Matching a desired band gap within crystals that contain gallium

Among 11 crystals that contain gallium, we look for one with a band gap of 2.6 eV within 0.1 eV. The band gap is calculated for one candidate at a time with PBEsol in Quantum ESPRESSO 7.5.

Earlier calculations provide the formation energy for every candidate. The following table collects these values.

| candidate | structure | formation energy (eV/atom) |
|---|---|---|
| GaCu2IN2 | I-4m2 | 0.2401 |
| MgGa5 | P-6m2 | 0.0016 |
| Ga5SbAs6 | P3m1 | -0.1553 |
| MgAlGaO4 | Imma | -2.6304 |
| GaInSb2 | P-4m2 | -0.0843 |
| ScAl4Ga2InP8 | Pm | -0.5036 |
| Al2Ga2Bi2O9 | Pbam | -2.1064 |
| ScAl2GaO6 | P-3m1 | -2.9043 |
| ScGaN2 | Pmmn | -1.1114 |
| GaIn3As2P2 | P3m1 | -0.2101 |
| Y2Ga3N5 | R-3m | -0.7417 |

Earlier results are available for crystals that contain gallium. They show that the band gap mostly falls as the formation energy rises, so a higher formation energy points to a smaller band gap. This guides the selection. Starting with ScAl2GaO6, the result is 3.4 eV. Since the value is too high, Al2Ga2Bi2O9 is taken next for its higher formation energy of -2.1064 eV/atom. The result is 2.6 eV. This crystal is the one that was sought. Its value matches the target of 2.6 eV within the tolerance.